We next determine the strain along [110] under uniaxial stress that gives Ga2Cu (P4/mmm) a volume per atom of 16.06 Å³, within 0.01 Å³, through a series of PBE calculations in VASP. Runs are available at 0, +0.5, +1 and +1.5 % and at no other settings.

The first run, at +1.5 %, gives 16.12 Å³. The value so far is too high. Since stretching a crystal usually gives it more volume, the next run moved to +1 %, which gave 16.07 Å³. This meets the target of 16.06 Å³ within the tolerance, which concludes the search.